# A wanted mean nearest-neighbour distance for GeSn2C (Pmn2_1), reached by changing the pressure

At which pressure does the mean nearest-neighbour distance of GeSn2C (Pmn2_1) come to 2.277 Å? The tolerance is 0.001 Å. Runs are done with PBEsol in the unnamed plane-wave code. The available settings are 0, 1, 2 and 3 GPa. No others can be run.

First setting 0 GPa. The value comes out as 2.298 Å. Pressure usually brings the atoms closer together. The value so far is too high. So 1 GPa is tried next. It gives 2.291 Å.

A straight line through the last two runs reaches the target at about 3.0 GPa. The nearest available setting is 3 GPa. It gives 2.277 Å. The target was 2.277 Å. This result is within the tolerance. No further runs are needed.